We want to find the biaxial strain in the (111) plane at which CdF2 (fluorite) has a volume per atom of 13.75 Å³, give or take 0.01 Å³. To do so, we run calculations with PET-OMat-S+D3(BJ) in UPET. The calculations can only be carried out at a fixed set of settings, namely 0, +0.8, +1.6 and +2.4 %.

The search opens at +1.6 %, with a result of 13.66 Å³.

With the current result too low, physics offers a clear hint: stretching a crystal usually gives it more volume. Following that hint, the search moves to +2.4 %, which gives 13.75 Å³.

The value now falls within the accepted range around the target, so the search is complete after two runs.